The aim is to find the biaxial strain in the (100) plane that brings the maximum zone-centre phonon frequency without LO shift of NiP2 (C2/c) to 461 cm⁻¹, to within 3 cm⁻¹. Calculations use PBEsol in VASP. Only the settings -1.6, -0.8, 0, +0.8 and +1.6 % are available for runs.

We start at +0.8 % and obtain 447 cm⁻¹. Too low so far. To find the right direction, a second run at +1.6 % is made, giving 433 cm⁻¹. From a straight line through the two latest results, the target should lie near 0.00 %. The closest setting, 0 %, gives 461 cm⁻¹. That is close enough to the target of 461 cm⁻¹, and the search stops here.

All runs, in the sequence in which they were carried out, are collected here.

| strain (%) | max. phonon at Γ, no LO shift (cm⁻¹) |
|---|---|
| 0.8 | 447 |
| 1.6 | 433 |
| 0 | 461 |